## The biaxial strain in the (0001) plane at which Hg2SeS (P3m1) reaches a chosen volume per atom

The task is to find the biaxial strain in the (0001) plane at which Hg2SeS (P3m1) has a volume per atom of 26.2 Å³, to within 0.1 Å³. The volume per atom is calculated with Stillinger-Weber in LAMMPS 22 Jul 2025. We are restricted to runs at -2.4, -1.2, 0, +1.2 and +2.4 %.

The search begins with a run at 0 %, which gives 26.6 Å³.

The value so far is too high. Since stretching a crystal usually gives it more volume, the next setting to try is -2.4 %, which gives 25.9 Å³.

A straight line through the last two runs reaches the target at about -1.4 %. The nearest available setting is -1.2 %, which gives 26.2 Å³.

This is within the tolerance of the target, so the search ends here.